A screen of films that contain gallium for a given work function

This record asks which of 10 films that contain gallium has a work function of 4.11 eV, to within 0.05 eV. The work function is calculated for one candidate at a time with PBEsol in VASP 6.6.1. Earlier calculations give the following values of mean nearest-neighbour distance for the candidates:

| candidate | crystal structure | film | mean nearest-neighbour distance (Å) |
|---|---|---|---|
| Ga2InN3(10-10) | P-3m1 | 8.0 Å | 1.965 |
| LaGa2(001) | Imma | 4.2 Å | 2.749 |
| AlGa2Sb3(010) | Imm2 | 6.5 Å | 2.652 |
| Ga2RhRu(110) | Heusler | 8.5 Å | 2.547 |
| MgSc2Ga2(100) | P4/mbm | 10.9 Å | 2.725 |
| MgZrGaRu(110) | F-43m | 4.5 Å | 2.592 |
| GaN(110) | rock salt | 10.5 Å | 2.042 |
| Al2GaNi2(11-20) | P3m1 | 4.0 Å | 2.403 |
| MgGaIn2(110) | I-4m2 | 8.8 Å | 3.083 |
| LaGaSb2(110) | C222_1 | 4.3 Å | 2.761 |

Earlier work on films that contain gallium suggests that their mean nearest-neighbour distances and work functions mostly move in opposite directions, a larger mean nearest-neighbour distance going with a smaller work function. That guided the selection here. A first calculation for GaN(110) returns 4.75 eV. With the result too high, the next choice is Al2GaNi2(11-20), which has a larger mean nearest-neighbour distance (2.403 Å). The calculation gives 4.66 eV. As the result exceeds the target, the next candidate has a larger mean nearest-neighbour distance. AlGa2Sb3(010) (2.652 Å) yields 4.83 eV. Against expectation, AlGa2Sb3(010) took the result away from the target. Clearly more than mean nearest-neighbour distance is involved. The search proceeds with the remaining candidates. With the result too high, the next choice is LaGaSb2(110), which has a larger mean nearest-neighbour distance (2.761 Å). The calculation gives 4.55 eV. Too high. Moving to a larger mean nearest-neighbour distance, the search takes MgGaIn2(110), at 3.083 Å, which returns 4.09 eV. The result for MgGaIn2(110), 4.09 eV, satisfies the target, and the search ends after five runs.